Here we look for the strain along [001] under uniaxial stress at which the mean nearest-neighbour distance of Ga3In3As5N (Pm) equals 2.362 Å, within 0.001 Å, based on PET-OMat-S calculations in UPET. Runs are available only at the following settings: -1.6, -0.8, 0, +0.8 and +1.6 %.

The search starts at 0 %, which gives 2.366 Å. At this point the value is too high. We know that stretching a crystal usually moves its atoms apart. Following that, the next choice is −0.8 %, and the result is 2.362 Å. This is close enough to 2.362 Å, so no further runs are needed.